The task is to identify which of 15 crystals that contain manganese has a transverse speed of sound of 3.093 km/s, within 0.090 km/s. The transverse speed of sound is calculated for one candidate at a time with PET-OMat-S in UPET 0.3.1.

The table below lists the volume per atom of each candidate, as known from earlier calculations.

| candidate | structure | volume per atom (Å³) |
|---|---|---|
| MnCd4Te4Se | R3m | 34.132 |
| MnPt4 | I4/mmm | 15.199 |
| Li2MnCoAs2 | P-4m2 | 14.775 |
| MnFeNi6 | P4/mmm | 11.151 |
| Mn2Al4GaNi | Pmmm | 13.682 |
| MnFe3Pd2Pt2 | P4mm | 14.175 |
| LiMnAsO4 | I-4 | 14.242 |
| MnPtSiGe | P2_1 | 14.151 |
| Mn4Al5Co | P4/mmm | 12.935 |
| MnFe2Co | P2/m | 11.322 |
| Mn3PdN | Pm-3m | 12.199 |
| MnIn2FeO6 | P-6m2 | 12.235 |
| Mg2MnB6 | C2/m | 8.823 |
| MnFe2Co5Pt2 | P4mm | 12.261 |
| MnCrFe8Si2B4 | I4/m | 9.766 |

Previous results for crystals that contain manganese suggest that a larger volume per atom is mostly accompanied by a lower transverse speed of sound. The next candidate is chosen on this basis.

The initial candidate is MnFeNi6, which gives 3.284 km/s. To lower the result, the next crystal has a larger volume per atom: Mn3PdN, at 12.199 Å³. Its calculation gives 2.283 km/s. To raise the result, the next crystal has a smaller volume per atom: MnFe2Co, at 11.322 Å³. Its calculation gives 3.106 km/s. This crystal meets the target of 3.093 km/s within the tolerance and is the one sought.